# Search over biaxial strain in the (0001) plane for a target band gap of ZnSe (wurtzite)

The biaxial strain in the (0001) plane is sought at which the band gap of ZnSe (wurtzite) comes to 2.132 eV, to within 0.006 eV. Runs use GLLB-SC with GPAW. Structures used here come from an earlier relaxation with PBE. The answer is limited to the computed settings, which are -1, 0, +1 and +2 %.

First run: -1 %, giving 2.151 eV.

Because the first run, at the end of the range, gave too high a value, all remaining candidates lie on one side. The next is 0 %, with a result of 2.136 eV.

This is within the tolerance of the target, and the search ends after two runs.